Searching crystals that contain sulfur for a target band gap

Among 14 crystals that contain sulfur, we searched for one with a band gap of 4.75 eV, within 0.10 eV, calculating the band gap with PBE0 in VASP for one candidate at a time. The geometries were taken from an earlier relaxation with PBEsol.

The previously known mean atomic mass of the candidates is tabulated below.

| candidate | structure | mean atomic mass (u) |
|---|---|---|
| ZrHfSi2S8 | I-4m2 | 49 |
| NaCSN | R3m | 20 |
| HfSeS | Cm | 97 |
| MgCd2TeS2 | P3m1 | 73 |
| Li3PS4 | Pmn2_1 | 23 |
| Na2S | antifluorite | 26 |
| BaAg2S2 | P-3m1 | 83 |
| In2CuSbS2 | I-4m2 | 80 |
| ZnCdSeS | P3m1 | 72 |
| Cd2HgSeS2 | P3m1 | 95 |
| CdPb2SeS2 | P-3m1 | 112 |
| Cd2HgTeS2 | P3m1 | 103 |
| LiCdPS4 | I-4 | 40 |
| Zn3Se2S | I-4m2 | 64 |

Among crystals that contain sulfur, a higher mean atomic mass had mostly gone with a smaller band gap in earlier results, and this was used to select the next candidate.

For Zn3Se2S, calculated first, the band gap came out as 3.41 eV. Since the value fell short of the target, the next candidate was chosen with a lower mean atomic mass. The calculation for LiCdPS4 (40 u) yielded 4.73 eV. This value fell within the tolerance, so the crystal was accepted and the search was concluded.